**Finding the biaxial strain in the (100) plane that gives IrRuO4 (Cmmm) the wanted volume per atom**

Which biaxial strain in the (100) plane gives IrRuO4 (Cmmm) a volume per atom of 10.33 Å³, within 0.02 Å³? Calculations with PBEsol in VASP settle this. The workflow accepts only -2.25, -1.5, -0.75 and 0 % as settings, so the answer has to come from this list.

Starting at 0 %, we obtain 10.45 Å³. With the value too high, we turn to -1.5 %, because stretching a crystal usually gives it more volume. This run gives 10.22 Å³. The linear estimate from the last two runs points to about -0.78 %, so we run the nearest setting, -0.75 %, and get 10.34 Å³. With this result inside the tolerance, the search is complete.

The table below lists every run described above, in the order we made them.

```
strain (%)  volume per atom (Å³)
0                          10.45
-1.5                       10.22
-0.75                      10.34
```